# Finding the biaxial strain in the (0001) plane that gives InCuO2 (P6_3/mmc) a wanted maximum zone-centre phonon frequency without LO shift

At which biaxial strain in the (0001) plane does the maximum zone-centre phonon frequency without LO shift of InCuO2 (P6_3/mmc) reach 742.34 cm⁻¹, within 0.50 cm⁻¹? To answer this, calculations with LDA in SIESTA 5.4.2 are run at several settings. A run is possible at each of -3.6, -2.4, -1.2 and 0 %, and these are the only settings we can use.

The first run, at 0 %, gives 736.22 cm⁻¹. An extreme setting was used for the first run, and the value it produced is too low. This leaves settings on one side only, and the natural next step is −2.4 %. That run gives 742.35 cm⁻¹. This lies within the tolerance of the target, so the search ends here.